**Which of the sheets that contain germanium has the wanted ionisation energy**

The target is an ionisation energy of 6.102 eV, with a tolerance of 0.050 eV, among 16 sheets that contain germanium. Each candidate is calculated separately with HSE06 in VASP. The crystal structures were relaxed with rev-vdW-DF2 beforehand, and these calculations use those geometries.

Earlier calculations already provide the band gap of all candidates:

| candidate | form | band gap (eV) |
|---|---|---|
| GeSe | 5 layers | 1.26 |
| GeSnS3 | single layer | 2.60 |
| GeTe | single layer | 0.53 |
| GeBi2Te4 | 2 layers | 0.99 |
| GePbPBr | single layer | 1.23 |
| Ge4SeS3 | single layer | 1.78 |
| Sc2Ge2Se5 | single layer | 1.36 |
| Ge3SnSe4 | 2 layers | 1.32 |
| Ge2TeSe | single layer | 0.91 |
| Ge2BiSbSe5 | parallel, Se over Se | 0.91 |
| La2GeI2 | 2 layers | 0.73 |
| GeS | single layer | 2.35 |
| TiGeO3 | 2 layers | 2.37 |
| GeC | 3 layers | 1.43 |
| GeSb2Te4 | 2 layers | 0.62 |
| Sc2Ge2S5 | 2 layers | 1.42 |

The choice follows a trend seen in earlier results for sheets that contain germanium: those with a larger band gap mostly have a higher ionisation energy as well. For Ge3SnSe4, the first candidate, the result is 4.888 eV. Too low. The next candidate is GeSnS3, whose band gap is larger at 2.60 eV, and it gives 6.098 eV. This is close enough to 6.102 eV, and the search ends here after two runs.